Determination of the strain along [111] under uniaxial stress that yields a prescribed density in TiN (rock salt)

For TiN (rock salt), the strain along [111] under uniaxial stress giving a density of 5.39 g/cm³ within 0.01 g/cm³ is searched for, using PBE as implemented in VASP 6.6.1. The settings considered here are restricted to -3.6, -2.4, -1.2 and 0 %.

The search is begun at 0 %, where 5.36 g/cm³ is found.

It is known that stretching a crystal usually lowers its density. With the current value too low, the calculation was therefore repeated at -1.2 %, which yielded 5.39 g/cm³.

The result is therefore sufficiently close to the target of 5.39 g/cm³, and no further runs were needed.